### Finding the crystal among crystals that contain indium with the wanted band gap

We have 16 crystals that contain indium and want one whose band gap is 2.919 eV, give or take 0.100 eV. The band gap is calculated with PBE in Quantum ESPRESSO, one candidate at a time. The crystal structures were relaxed beforehand with PBEsol.

Here is the mean atomic mass of each candidate, which we already know:

```
candidate      structure  mean atomic mass (u)
Y2ScInN4             R3m                    49
GaInO3               R-3                    47
YSc4In3N8             Pm                    45
ScIn3N4              R3m                    56
AlIn3Sb2P2           R3m                    85
AlGa2InO6          P-3m1                    38
Ga2InAsP2          I-4m2                    65
Sc2GaInO6             Cm                    37
InPd3         Cu3Au type                   109
CsInP2S6            Imm2                    50
YAlGaInO6             R3                    40
Y2Sc2InN5           R-3m                    45
Lu2InN3           I4/mmm                    84
Ga3In3Sb2As4          Cm                    91
Al3In2P4N             Cm                    45
YHf2InO7              C2                    61
```

Earlier results for crystals that contain indium show that those with a higher mean atomic mass mostly have a smaller band gap. We use this to guide the choice.

Our first calculation, for Al3In2P4N, gives 0.680 eV. To bring the value up to the target, we chose a crystal with a lower mean atomic mass, namely Sc2GaInO6 at 37 u. The result is 2.849 eV. That matches the target of 2.919 eV, so this crystal is our answer and the search is done.